Question: which of 14 crystals of space group I-4m2 has a Debye temperature of 496.12 K, within 10.00 K? The Debye temperature is calculated with PET-MAD-S 1.6+D3(BJ) in UPET 0.3.1, one candidate at a time.

The table lists the volume per atom of each candidate. The values come from earlier calculations.

```
candidate    volume per atom (Å³)
MgScS2I                     26.38
ZnCd4Te4Se                  31.89
Si4PbC5                     11.64
In5SbAs4                    29.18
Al2BAsP2                    17.84
Mg3Te2S                     29.06
Ga8P5N3                     16.42
MgScSe2I                    29.00
In3As2P                     27.09
Lu2ScInN4                   12.43
Ga3In2N5                    12.83
GaIn2As2N                   21.49
Al3GaIn4Sb8                 31.55
Al2InBi3                    33.70
```

For crystals of space group I-4m2, a larger volume per atom mostly goes with a lower Debye temperature. We use this to pick the next candidate. For MgScSe2I, the first candidate, the calculation gives 211.36 K. The last result is too low. So a crystal with a smaller volume per atom is next: Ga8P5N3, with 16.42 Å³. It gives 471.95 K. A straight line through the last two results puts the target at a volume per atom of about 15.25 Å³. Of the candidates left, Ga3In2N5 comes nearest, at 12.83 Å³. It gives 502.29 K. The tolerance is met, so this is the crystal we wanted.